The question for this entry: at which share of Cl replaced by I does the longitudinal speed of sound of KCl (rock salt) reach 3.031 km/s, within 0.070 km/s? We answer it with PBEsol calculations in Quantum ESPRESSO. Runs are possible only at 0, 25, 50, 75 and 100 %.

A first calculation at 25 % yields 3.413 km/s.

We are above the target and do not yet know which way to move. So the next run is at 0 %, which gives 3.995 km/s.

Fitting a straight line to the last two runs gives an estimate of about 41 %. We take 50 %, as close as we can get, and obtain 3.028 km/s.

That is within the tolerance, so the search ends here.

The table below collects every run mentioned so far, kept in the order it was carried out.

```
share replaced (%)  longitudinal speed of sound (km/s)
25                                               3.413
0                                                3.995
50                                               3.028
```